Finding the biaxial strain in the (0001) plane that gives WSeS (P6_3mc) a target minimum direct gap

At what biaxial strain in the (0001) plane does WSeS (P6_3mc) reach a minimum direct gap of 1.53 eV, within 0.02 eV? I worked it out with r2SCAN calculations in GPAW 26.7.0. Before these calculations, the geometries had already been relaxed with r2SCAN+D3(BJ). The only settings I can do runs at are -1, 0, +1 and +2 %.

My first run was at -1 %, which gives 1.91 eV. With the first run placed at one end of the range of settings and its result too high, all remaining candidates lie on a single side. Among them, +1 % comes next, and it gives 1.64 eV.

From a linear estimate on the last two runs, the target should be at about +1.8 %. I went with +2 %, the nearest option, and it gives 1.53 eV. This is close enough to 1.53 eV, so no further runs were needed.